Goal: find the biaxial strain in its plane at which AlCuI4 (single layer) has a band gap of 2.075 eV, within 0.008 eV. We use GLLB-SC calculations in GPAW. Before these calculations, all structures had been relaxed with PBE. The data set covers -0.5, 0, +0.5 and +1 % and no other settings.

At −0.5 %, the first run gives 2.059 eV.

The first result, from an end setting, was too low. Settings on one side are all that is left. We try +0.5 % next. The result is 2.138 eV.

Since the target lies between the runs at −0.5 % and +0.5 %, we try 0 %. The result is 2.099 eV.

No available setting works. −0.5 % gives a result on one side of 2.075 eV and 0 % on the other. They are neighbours. Both miss the tolerance. The nearest result is 2.059 eV, from −0.5 %. Interpolating between the two gives about −0.30 %.